This section searches 9 crystals that contain molybdenum for a volume per atom of 11.5 Å³ within 0.2 Å³, calculating one candidate after another with MACE-MPA-0 in MACE.

The mean atomic mass of each candidate, known beforehand, is given in the table.

```
candidate          mean atomic mass (u)
K3MoI6 (Fm-3m)                     97.5
Mn6CoMo (P-6m2)                    60.6
Mo10Si3Ge3 (Fmm2)                  78.9
MoSiGe (P4mm)                      65.6
NbWMo (Fmm2)                      124.2
W3MoSi8 (C2/m)                     72.7
MoN (P6_3mc)                       55.0
W5Mo (Cmmm)                       169.2
WMoAs2P2 (Cm)                      81.9
```

Rule from earlier results, limited to crystals that contain molybdenum: a higher mean atomic mass mostly goes with a larger volume per atom. This rule guides the choice.

MoN is calculated first. Its volume per atom is 9.9 Å³. The value is below the target, which calls for a higher mean atomic mass. Mn6CoMo, at 60.6 u, gives 11.5 Å³. This is the crystal sought. The search is complete after two runs.